We search among 11 crystals of space group P3m1 for one with a net spin moment per atom of 0.400 μB within 0.070 μB, computing one candidate at a time with PBE in SIESTA 5.4.2. The structures come from a prior relaxation with PBEsol.

The table below lists the density of states near the Fermi level of each candidate from earlier calculations.

\begin{tabular}{lr}
\hline
candidate & DOS within 0.2 eV of the Fermi level (states/eV per atom) \\
\hline
AlCoRh & 0.899 \\
Co2NiIr & 1.262 \\
Fe3CoPt2 & 1.087 \\
Zn3CuO4 & 0.415 \\
Ti2Ta3Sn2C3 & 0.758 \\
AlCoAg & 0.752 \\
FeNiSbBr & 1.271 \\
Fe3CoNi2 & 0.813 \\
Fe3Ni2Rh & 0.802 \\
Fe3CoPd2 & 1.031 \\
La2YTiO6 & 0.235 \\
\hline
\end{tabular}

For crystals of space group P3m1, earlier results link a higher density of states near the Fermi level with a larger net spin moment per atom in most cases. The next choice relies on this.

We begin with Fe3Ni2Rh and find 1.750 μB. Too high. Next comes La2YTiO6, with a lower density of states near the Fermi level of 0.235 states/eV per atom. We obtain 0.100 μB. A straight line through the last two results puts the target at a density of states near the Fermi level of about 0.338 states/eV per atom. Among the remaining candidates Zn3CuO4 comes nearest (0.415 states/eV per atom), and it gives 0.000 μB. For Zn3CuO4 the value moves the wrong way. The density of states near the Fermi level guides the search only in part, and we continue. To raise the result, we pick AlCoAg, whose density of states near the Fermi level is higher at 0.752 states/eV per atom. The calculation gives 0.360 μB. With its value inside the tolerance around the target of 0.400 μB, this crystal completes the search after four runs.